The question here is which of 9 crystals that contain phosphorus has a formation energy of -0.340 eV/atom to within 0.020 eV/atom. We calculate the formation energy candidate by candidate with PBEsol, using VASP 6.6.1.

Each candidate's volume per atom is already available from earlier calculations, and we list these values here.

```
candidate    structure  volume per atom (Å³)
Ga3InP4            R3m                  21.4
Al4As3P            R3m                  22.3
LiFeP           P4/nmm                  12.9
In6As5P           P3m1                  27.8
Ga2In2AsP3        Fmm2                  23.3
NaPN2            I-42d                  10.8
B5P3N2            Imm2                   9.1
CdSiAsP     I2_12_12_1                  22.3
NaP3              R-3m                  30.4
```

In earlier results for crystals that contain phosphorus, candidates with a larger volume per atom mostly also had a higher formation energy, so we let the volume per atom steer the search.

The first candidate is B5P3N2, with a formation energy of -0.431 eV/atom. This is too low, so we turn to a crystal with a larger volume per atom: NaPN2, whose volume per atom is 10.8 Å³. It gives -0.783 eV/atom. Contrary to the rule of thumb, NaPN2 takes us further from the target. The volume per atom evidently does not decide everything, and the search goes on. Being below the target, this calls for a candidate with a larger volume per atom. Ga3InP4, at 21.4 Å³, gives -0.329 eV/atom. This is within the tolerance of the target value, so this crystal is the one we were looking for, found after three runs.